Which of these 13 crystals of space group C2/m reaches a formation energy of −1.0176 eV/atom (within 0.0900 eV/atom)? We check one candidate after another with MACE-MPA-0+D3(BJ) calculations in MACE.

Earlier calculations give the mean nearest-neighbour distance for each candidate:

| candidate | mean nearest-neighbour distance (Å) |
|---|---|
| Sc3Ga2InN6 | 2.156 |
| ZrHf2S6 | 2.536 |
| InTe | 2.860 |
| YAl2Cu3O6 | 1.894 |
| PbSbS2Br | 2.726 |
| YIn2Cu3O6 | 1.941 |
| Y2ScAg3O6 | 2.122 |
| Cd2P2O7 | 1.667 |
| Y2Si2O7 | 1.751 |
| Ga2Se5 | 2.437 |
| MgZn4O5 | 2.130 |
| ZrSn2S6 | 2.570 |
| Li2TaNbO6 | 1.999 |

Earlier results for crystals of space group C2/m show that those with a larger mean nearest-neighbour distance mostly have a higher formation energy. We use that to pick the next candidate.

Our first calculation is for Ga2Se5. The result is −0.4165 eV/atom. That is too high. The next candidate, Sc3Ga2InN6, has a smaller mean nearest-neighbour distance (2.156 Å) and gives −1.0322 eV/atom. This crystal meets the target of −1.0176 eV/atom within the tolerance, and the search ends.